Tuning the volume per atom of Ti2NbCN2 (P-3m1) through the biaxial strain in the (0001) plane

I ask at which biaxial strain in the (0001) plane the volume per atom of Ti2NbCN2 (P-3m1) reaches 9.6 Å³, within 0.1 Å³, and answer this with MACE-MPA-0 calculations in MACE. I could only run calculations at -4.5, -3, -1.5 and 0 %, so the answer is restricted to these settings.

My first run, at 0 %, gives 10.1 Å³.

At this point my result was too high. It is known that stretching a crystal usually gives it more volume, so the next setting I chose was −3 %, and it yielded 9.8 Å³.

The last two runs, joined by a straight line, put the target at roughly −5.0 %. At −4.5 %, the nearest available setting, I find 9.6 Å³.

The result agrees with 9.6 Å³ within the tolerance, which concluded the search. In total I made three runs.

The runs are summarized below in the order in which they were made.

```json
[
  {"strain (%)": 0, "volume per atom (Å³)": 10.1},
  {"strain (%)": -3, "volume per atom (Å³)": 9.8},
  {"strain (%)": -4.5, "volume per atom (Å³)": 9.6}
]
```